## Tuning the density of WMoO6 (P4mm) by biaxial strain in the (110) plane

This section determines the biaxial strain in the (110) plane for which WMoO6 (P4mm) has a density of 5.427 g/cm³, with a tolerance of 0.020 g/cm³. The calculations were done with SIESTA at the WC level. Settings other than -1.2, 0, +1.2 and +2.4 % cannot be run.

The first run, at 0 %, gives 5.596 g/cm³.
Stretching a crystal usually lowers its density, and the value so far is too high. The next run accordingly uses +1.2 % and yields 5.475 g/cm³.
The last step went in the right direction but not far enough, so the next run is at +2.4 %. It gives 5.356 g/cm³.
No setting satisfies the tolerance. The neighbouring settings +1.2 % and +2.4 % bracket the target of 5.427 g/cm³, and of these +1.2 % comes closest, with 5.475 g/cm³. Interpolating linearly between them places 5.427 g/cm³ at about +1.7 %.

All runs are summarised below in the order of execution.

```
strain (%)  density (g/cm³)
0                     5.596
1.2                   5.475
2.4                   5.356
```